### Selecting from crystals with the zinc-blende structure a crystal of given volume per atom

Which of 12 crystals with the zinc-blende structure has a volume per atom of 11.9 Å³, within 1.0 Å³? Calculations with PBE+SOC in the unnamed code answer this, one candidate at a time.

The candidates are listed below together with their mean atomic mass, which is known already.

| candidate | mean atomic mass (u) |
|---|---|
| InAs | 94.9 |
| PbS | 119.6 |
| BaTe | 132.5 |
| BaS | 84.7 |
| CuI | 95.2 |
| BP | 20.9 |
| InP | 72.9 |
| HgSe | 139.8 |
| InSb | 118.3 |
| SnO | 67.4 |
| AlN | 20.5 |
| CdSe | 95.7 |

In earlier results for crystals with the zinc-blende structure, the mean atomic mass and the volume per atom have mostly risen together, so that a higher mean atomic mass points to a larger volume per atom. This serves as a guide for the search.

Taking InSb as the first candidate, we obtain a volume per atom of 36.5 Å³. This is too high, so a crystal with a lower mean atomic mass comes next: SnO, whose mean atomic mass is 67.4 u. It gives 20.5 Å³. As the last result is too high, we move to BP, whose mean atomic mass is lower at 20.9 u, and obtain 11.8 Å³. BP meets the target with 11.8 Å³, after three runs in all.